Task for ScAlN2 (P3m1): tune the pressure until the maximum zone-centre phonon frequency without LO shift hits 680 cm⁻¹, within 2 cm⁻¹. All runs use PBE in VASP. The only settings we can calculate are 0, 3, 6 and 9 GPa.

We begin with 0 GPa, which yields 656 cm⁻¹.

At the extreme setting tried first, the value is too low, so only one direction is open. The next run takes 3 GPa and returns 669 cm⁻¹.

A straight line through the last two runs reaches the target at about 5.5 GPa. The nearest available setting is 6 GPa, and it gives 680 cm⁻¹.

The value is close enough to 680 cm⁻¹, so the search closes after three runs.